This section searches 12 crystals of space group P3m1 for an estimated Vickers hardness of 5.38 GPa, with a tolerance of 0.40 GPa. The estimated Vickers hardness is calculated for each candidate in turn, with PBEsol in the unnamed plane-wave code. The table below lists the mean nearest-neighbour distance of every candidate, taken from earlier calculations.

| candidate | mean nearest-neighbour distance (Å) |
|---|---|
| Al6SbAs5 | 2.47 |
| GaInAs2 | 2.50 |
| AlGa5N6 | 1.93 |
| AlIn3As3N | 2.40 |
| Ga3InN4 | 1.96 |
| Si7Ge5 | 2.38 |
| AlGaPN | 2.06 |
| GaAl3As4 | 2.45 |
| Al2In4PN5 | 2.08 |
| GaBP2 | 2.10 |
| Al5InP6 | 2.38 |
| In6SbAs5 | 2.65 |

For crystals of space group P3m1, earlier results suggest that the estimated Vickers hardness is mostly lower where the mean nearest-neighbour distance is larger. The choice of candidates follows this trend.

The calculation for AlGaPN, the first candidate, gives 7.73 GPa. Too high, so GaBP2 is tried next, with a larger mean nearest-neighbour distance of 2.10 Å. Its result is 11.08 GPa. The result for GaBP2 moved away from the target, against the rule of thumb, so the mean nearest-neighbour distance is not all that counts. The search continues. Since the value is too high, the search turns to a larger mean nearest-neighbour distance, choosing GaAl3As4 (2.45 Å). It gives 5.90 GPa. On a straight line through the two latest results, the target corresponds to a mean nearest-neighbour distance near 2.49 Å. Next is GaInAs2, the closest of those left at 2.50 Å. It gives 4.71 GPa. Joining the last two results with a straight line points to a mean nearest-neighbour distance of roughly 2.47 Å. Of those left, Al6SbAs5, at 2.47 Å, is nearest. It gives 5.62 GPa. Since the value is within the tolerance, this crystal is the answer, and no further crystals need to be checked.